You wanted to know what biaxial strain in the (0001) plane brings the maximum zone-centre phonon frequency without LO shift of Zr3Te2S (R32) to 236.4 cm⁻¹, give or take 0.4 cm⁻¹. I ran PET-OMat-S calculations in UPET 0.3.1 to find out. We can run at -0.8, 0, +0.8 and +1.6 %, but not at anything in between or beyond those.

A first calculation at 0 % came out at 242.0 cm⁻¹. That is above the target. To see which way the value moves, a second run was needed, and at +0.8 % it gave 238.9 cm⁻¹. Drawing a straight line through the last two results gives about +1.45 % for the target. The closest setting I could use was +1.6 %, and there the result was 236.4 cm⁻¹. That falls within the tolerance, so no further runs were needed.